Among 8 films that contain germanium, one with a minimum direct gap of 1.5 eV (tolerance 0.1 eV) is sought. Candidates are calculated one after the other with PBEsol in the unnamed code.

For each candidate, the mean nearest-neighbour distance is already known from previous calculations. The values are:

\begin{tabular}{lrrr}
\hline
candidate & crystal structure & film & mean nearest-neighbour distance (Å) \\
\hline
GeSn2C(100) & Pmn2\_1 & 3.9 Å & 2.2166 \\
ZnCd3Ge4N8(010) & – & 14 Å, Zn at the surface & 1.9150 \\
LaTaSiGeO8(100) & I-4m2 & 10.4 Å & 1.7796 \\
CaCdGeP2(11-20) & P6\_3mc & 4.0 Å & 2.4346 \\
K2Ge2Pb2O7(10-10) & P-3 & 10.0 Å & 1.9573 \\
Cu2GeSe2S(100) & Cmc2\_1 & 17.3 Å & 2.2760 \\
ZnGeO3(10-11) & R-3 & 16.5 Å & 1.8640 \\
MgGeN2(100) & Pna2\_1 & 11.0 Å & 1.8669 \\
\hline
\end{tabular}

The choice of candidates is guided by earlier results for films that contain germanium, in which a larger mean nearest-neighbour distance mostly came with a smaller minimum direct gap.

1. Starting with GeSn2C(100), we obtain a minimum direct gap of 0.9 eV.
2. The result lies below the target. We therefore move to a smaller mean nearest-neighbour distance and calculate ZnCd3Ge4N8(010) (1.9150 Å), which yields 1.0 eV.
3. To bring the value up, we go to a smaller mean nearest-neighbour distance. The candidate LaTaSiGeO8(100), at 1.7796 Å, gives 2.6 eV.
4. From a linear estimate through the last two results, the target lies near a mean nearest-neighbour distance of 1.8727 Å. The closest remaining candidate is MgGeN2(100), at 1.8669 Å, which gives 1.5 eV.

It matches the target of 1.5 eV within the tolerance, and the search stops after four runs.